**Search over biaxial strain in the (001) plane for a chosen volume per atom of TiSi2 (Fddd)**

The question for this entry: at which biaxial strain in the (001) plane does the volume per atom of TiSi2 (Fddd) reach 14.13 Å³, within 0.04 Å³? We answer it with PET-OMat-S calculations in UPET. The setup allows runs at 0, +1, +2 and +3 % and at nothing in between.

A first calculation at +1 % yields 14.38 Å³. The value so far is too high. Since stretching a crystal usually gives it more volume, the next setting to try is 0 %, which gives 14.14 Å³. This is within the tolerance, and the search is complete after two runs.